**How the shear strain between [0001] and [1-100] controls the mean nearest-neighbour distance of ZrTaC2 (R-3m)**

Using PBE in VASP 6.6.1, we look for the shear strain between [0001] and [1-100] that brings the mean nearest-neighbour distance of ZrTaC2 (R-3m) to 2.2368 Å, within 0.0020 Å. What we have to work with is a fixed set of settings, namely 0, +1.2, +2.4 and +3.6 %.

Our opening run at +1.2 % yields 2.2601 Å. We're too high, and we need a second point to see the trend, so we run at +3.6 %. The result is 2.2354 Å. That is within the tolerance of the target, so the search stops here.